# Finding the biaxial strain in the (100) plane that gives BiI (C2/m) the wanted band gap

The aim here is to find the biaxial strain in the (100) plane at which the band gap of BiI (C2/m) reaches 0.52 eV, within 0.01 eV. The calculations use optB88-vdW in SIESTA. We took the crystal structures as relaxed beforehand with PBE+D3(BJ). Only the settings 0, +0.8, +1.6 and +2.4 % were available for the calculations.

Our first run is at 0 %, and it comes out at 0.61 eV.

Our first run used the outermost setting there is, and the value it gave is too high. That leaves just one side to explore, so we move on to +0.8 %, which yields 0.52 eV.

With this result inside the tolerance, we can stop the search.